The question here concerns Al5AsP4 (I-4): for what biaxial strain in the (001) plane is its minimum direct gap equal to 1.666 eV, within 0.020 eV? I address it with PBEsol, as implemented in Quantum ESPRESSO 7.5. Calculations are available only at the following settings: -3, -2, -1 and 0 %.

At 0 %, the starting point, the result is 1.828 eV. I began at one end of the range of settings, and the result there was too high. All remaining candidates lie on the opposite side, so the second run uses −1 %. It gives 1.713 eV.

I continued in the same direction, to −2 %, since the previous step had not gone far enough. The result there is 1.591 eV. Between −2 % and −1 %, which are adjacent among the available settings, the result passes through 1.666 eV, but neither setting gives a value within the tolerance. I therefore report −1 % as the closest, with 1.713 eV. Linear interpolation places the target at about −1.4 %.